For WMoSe4 (Pmmn), we search for the strain along [010] under uniaxial stress that gives a band gap of 1.28 eV, within 0.01 eV, using GFN1-xTB as implemented in tblite 0.8.0. We compute this quantity only at -1, -0.5, 0, +0.5 and +1 %.

A first calculation at 0 % gives 1.26 eV. Being too low, this result needs a second run to indicate the direction. At −0.5 %, we obtain 1.24 eV. Drawing a straight line through the two latest results places the target at about +0.50 %. At the nearest setting, +0.5 %, we find 1.28 eV. This result lies within the tolerance, and the search ends.